To find the biaxial strain in the (0001) plane at which the strain normal to the plane of VBO3 (R-3c) is -0.4 %, within 0.1 %, I ran a series of calculations with MACE-MPA-0 in MACE 0.3.16. Bear in mind that the calculations can be set up at -1, -0.5, +0.5 and +1 % and at no other settings.

At -0.5 %, the first calculation came out at 0.5 %. Since the value was too high and a crystal that is stretched in a plane usually gets thinner across it, the sensible next step was +1 %. It gave -0.9 %. On a straight line through the previous two points the target falls at about +0.46 %. Taking the nearest setting, +0.5 %, gave -0.4 %. Since this lies within the tolerance, the search was complete after three runs.